# Tuning the density of La2YAl3O9 (P4/mmm) by biaxial strain in the (001) plane

At which biaxial strain in the (001) plane does the density of La2YAl3O9 (P4/mmm) reach 5.94 g/cm³, within 0.01 g/cm³? We answer this with calculations using MACE-MPA-0 in MACE. Runs can be done at -0.75, 0, +0.75 and +1.5 %, and at no other setting.

At -0.75 %, the first run gives 6.11 g/cm³. The next run uses +0.75 % and gives 5.99 g/cm³. This choice follows from two facts: the value so far is too high, and stretching a crystal usually lowers its density. A straight line through the last two runs reaches the target at about +1.37 %. The nearest available setting is +1.5 %, and it gives 5.94 g/cm³. This is within the tolerance, so the search ends.